Runs with SCAN in GPAW 26.7.0 search for the pressure that brings the lattice parameter a of Rb2Se (antifluorite) to 7.74 Å, within 0.02 Å. Runs are possible only at 0, 1, 2 and 4 GPa.

Run one: 0 GPa, giving 8.01 Å. Because pressure usually shortens the lattice parameters, a value that is too high calls for a move toward 1 GPa. There the result is 7.87 Å. By a linear estimate, the target lies near 1.9 GPa. The next run uses the nearest setting, 2 GPa, and returns 7.75 Å. That is within the tolerance of the target, so the search ends.

Listed here in chronological order are all the runs just described.

```
pressure (GPa),a (Å)
0,8.01
1,7.87
2,7.75
```